## Share of S replaced by Se required for a target formation energy in ZrHf3S8 (single layer)

At which share of S replaced by Se does ZrHf3S8 (single layer) have a formation energy of -1.8176 eV/atom, within 0.0100 eV/atom? This is determined with r2SCAN calculations in GPAW 26.7.0. Only the following settings are available for runs: 0, 12.5, 62.5, 75 and 100 %.

Starting at 12.5 % gives -1.7882 eV/atom. Above target, direction unknown. Next run at 75 %: -1.6200 eV/atom.

A straight-line estimate gives about 2 %. The nearest setting, 0 %, yields -1.8232 eV/atom. The target is met within the tolerance, which ends the search.